The question here is at which share of Si replaced by Sn the density of Si (P6_3/mmc) reaches 5.632 g/cm³, within 0.200 g/cm³. I answered it with PBEsol calculations in the unnamed code. Results can be computed for 0, 12.5, 50, 75 and 100 %, but not for any other setting.

The first run, at 75 %, gives 5.196 g/cm³. The result is below the target. With only one run, the direction is not yet known. A second run at 100 % gives 5.650 g/cm³. The target of 5.632 g/cm³ is met within the tolerance. The search took two runs.